# Setting the volume per atom of MoS2 (R3m) by adjusting the strain along [11-20] under uniaxial stress

The volume per atom of MoS2 (R3m) should come to 17.283 Å³, within 0.020 Å³. Runs with PBE+D3(BJ) in VASP 6.6.1 search for the strain along [11-20] under uniaxial stress that gives it. We can run at 0, +1.2, +2.4 and +3.6 % only.

A first run at 0 % yields 17.170 Å³. Stretching a crystal usually gives it more volume. With the current value too low, the next setting is +2.4 %, which yields 17.389 Å³.

A straight line through the two latest runs hits the target at about +1.2 %. At +1.2 %, the nearest available setting, the result is 17.282 Å³. With this result inside the tolerance, the search is complete.

For reference, here are all runs described above, in the order they were made:

\begin{tabular}{lr}
\hline
strain (\%) & volume per atom (Å³) \\
\hline
0 & 17.170 \\
2.4 & 17.389 \\
1.2 & 17.282 \\
\hline
\end{tabular}